The strain along the line at right angles to a shortest lattice vector under uniaxial stress at which the work function of CuO (single layer) reaches 4.94 eV, within 0.01 eV, was sought by calculations at the PBEsol level with VASP. No runs can be carried out except at -1.2, 0, +1.2 and +2.4 %.

The first run, at 0 %, gave 4.99 eV. With the value above the target and only one run available, a second point was required. At -1.2 %, 4.94 eV was obtained. The target of 4.94 eV is thus met within the tolerance, and the search is ended after two runs.